**Matching a target effective electron mass within a set of crystals of four elements**

Which of 11 crystals of four elements has an effective electron mass of 0.401 mₑ, within 0.010 mₑ? We calculate the effective electron mass one candidate at a time with PBEsol in the unnamed code.

For each candidate, the band gap is known from earlier calculations and appears below.

| candidate | structure | band gap (eV) |
|---|---|---|
| AlGa2Sb2As | Imm2 | 0.5 |
| Mg2AlInO5 | P6_3/mmc | 2.6 |
| Zn3CdSeS3 | R3m | 1.4 |
| Sr3LiAsO6 | R-3c | 3.0 |
| NaGaSnS4 | I-4 | 2.4 |
| Sc2AlIn3N6 | Cm | 1.2 |
| Cd4TeSe2S | Pm | 0.4 |
| AlGaBP3 | P3m1 | 0.8 |
| Zn3Hg2SeS4 | I-4m2 | 0.3 |
| LuAl2BiO6 | P4/mmm | 2.8 |
| Li2In2SeS3 | C2 | 2.0 |

We let earlier results for crystals of four elements guide the choice. In those, the ones with a larger band gap mostly have a larger effective electron mass. For AlGa2Sb2As, the first candidate, we obtain 0.040 mₑ. Since the result is below the target, we pick a crystal with a larger band gap, namely Sr3LiAsO6 (3.0 eV). It gives 0.448 mₑ. A straight line through the last two results puts the target at a band gap of about 2.7 eV. Of the crystals left, LuAl2BiO6 comes nearest, at 2.8 eV, and gives 0.405 mₑ. This crystal is the one we were looking for, and the search stops here.